The aim is to find the number of layers at which HfSeS (P-3m1) has an electron affinity of 4.98 eV, to within 0.01 eV. Each run uses PBE+D3(BJ) in the unnamed code. No setting other than 1, 2, 3 and 4 layers is available for a run.

A first calculation at 2 layers yields 5.05 eV. A second point is needed, as the first is too high and says nothing about the trend. At 4 layers the value is 5.10 eV. Since the value moved away from the target, the direction is reversed. At 1 layer the result is 4.98 eV. This is within the tolerance, and the search ends.